# Shear modulus of In4SbAsP2 (Pm) as a function of share of In replaced by Al

This memo describes a search for the share of In replaced by Al at which In4SbAsP2 (Pm) has a shear modulus of 35.4 GPa, with a tolerance of 0.5 GPa. The calculations use PET-OMat-S+D3(BJ) in UPET. Only the following settings can be evaluated: 0, 25, 50, 75 and 100 %.

The search begins at 75 %, which gives 34.3 GPa.

The value is too low, and one run alone does not indicate the direction of change. A second run at 25 % gives 25.8 GPa.

Since the last step was in the wrong direction, the search turns to 100 %, on the opposite side, which yields 35.7 GPa.

This satisfies the tolerance, and the search is concluded.

For reference, interpolation between the runs gives about 94.6 % as the setting for exactly 35.4 GPa.

The runs described above are listed below in the order in which they were made.

\begin{tabular}{lr}
\hline
share replaced (\%) & shear modulus (GPa) \\
\hline
75 & 34.3 \\
25 & 25.8 \\
100 & 35.7 \\
\hline
\end{tabular}